The search looks among 14 crystals of space group Pmc2_1 for one with a formation energy of -1.5954 eV/atom ± 0.0600 eV/atom. Candidates are calculated one by one with rev-vdW-DF2 in VASP. Earlier calculations give the mean nearest-neighbour distance of each candidate, listed below.

```
candidate  mean nearest-neighbour distance (Å)
Ge4Se3S                                   2.54
Bi2SeSCl2                                 2.79
Ge2TeSe                                   2.64
GeSnTeS                                   2.65
SbAs3Se6                                  2.54
Pb2TeSe                                   3.05
NaBS2                                     2.04
NiPdSi2                                   2.34
GePbS2                                    2.51
MoCl2O2                                   1.96
WSnO5                                     1.87
GeSnS2                                    2.50
Sn2AsI                                    2.82
WMoTe3S                                   2.57
```

For crystals of space group Pmc2_1, earlier results indicate that the formation energy is mostly higher where the mean nearest-neighbour distance is larger. The choice of candidates follows this trend.

The search begins with GeSnTeS, which gives -0.2556 eV/atom. To bring the value down, WSnO5 is chosen for its smaller mean nearest-neighbour distance of 1.87 Å. It yields -1.7832 eV/atom. From a straight line through the last two points, the target lies at a mean nearest-neighbour distance of about 1.97 Å, so MoCl2O2, the nearest remaining candidate at 1.96 Å, is next and gives -1.6176 eV/atom. This is the crystal the search was looking for.